Finding a crystal with a set mean nearest-neighbour distance among crystals of three elements

Among 10 crystals of three elements, one with a mean nearest-neighbour distance of 2.74 Å is sought. The tolerance is 0.02 Å. Calculations use PBEsol in SIESTA 5.4.2 and cover one candidate per run. For each candidate, the mean atomic mass is already known. It is given below.

```
candidate	mean atomic mass (u)
Ti2N2O (Cc)	27.9
Cd5Te4S (R3m)	110.5
CuAu3Sn4 (P2/m)	141.2
CaCu2S2 (P-3m1)	46.3
AlGa3P4 (Cm)	45.0
InAu9Sn2 (P2)	177.1
ScInN2 (P-6m2)	46.9
In6As5P (P3m1)	91.2
Pd3Bi2S2 (R-3m)	114.5
Sc3PbC (Pm-3m)	70.8
```

Earlier results cover crystals of three elements. Within this group, the mean nearest-neighbour distance is mostly larger when the mean atomic mass is higher. This trend guides the next choice.

Run 1: InAu9Sn2. Result: 2.89 Å. The last result is too high. A crystal with a lower mean atomic mass is next. This is CuAu3Sn4, with a mean atomic mass of 141.2 u. It gives 2.73 Å. The tolerance is met. This crystal is the result of the search.